Here the search runs over 10 crystals of three elements, seeking a band gap of 1.249 eV within 0.200 eV. We compute one candidate at a time, with HSE06@PBE in GPAW. Structural relaxation was carried out earlier with PBE and not repeated for these calculations. As a guide, the following table lists the mean atomic mass of each candidate, which is known beforehand.

| candidate | mean atomic mass (u) |
|---|---|
| LiSbO3 (R-3) | 35.3 |
| Si3SnC4 (P3m1) | 31.4 |
| Al3GaO6 (R32) | 24.7 |
| ZnSiS3 (R3c) | 37.9 |
| Na2CO3 (C2/m) | 17.7 |
| ZrCdN2 (R-3m) | 57.9 |
| ZnCdTe2 (P6_3mc) | 108.2 |
| Ag3BrCl2 (Immm) | 79.1 |
| Na5AuSb2 (R-3m) | 69.4 |
| Al6AsP5 (Pmm2) | 32.6 |

In earlier results for crystals of three elements, candidates with a higher mean atomic mass have mostly had a smaller band gap, which points the search in a useful direction. We calculate LiSbO3 first and obtain 4.507 eV. That is too high, so next we take a crystal with a higher mean atomic mass: Ag3BrCl2, whose mean atomic mass is 79.1 u. It gives 2.159 eV. To bring the value down, we pick ZnCdTe2, whose mean atomic mass of 108.2 u is higher. This yields 1.380 eV. This is the crystal we were looking for, and the search ends here.